## Searching over share of Ac replaced by La for a target Poisson's ratio in Ac (fcc)

Using PET-OMat-S in UPET 0.3.1, I searched for the share of Ac replaced by La that brings the Poisson's ratio of Ac (fcc) to 0.296, within 0.004. The available settings are 0, 25, 50, 75 and 100 %. No runs are possible between or beyond these values.

At 25 %, the first run gave 0.340. The result lies above the target, but one run says nothing about the direction, so I added a run at 0 %. That gave 0.369. The last step went the wrong way, so I tried 75 %, on the other side. It gave 0.294. Since this lies within the tolerance, no further runs were needed. The search took three runs in total.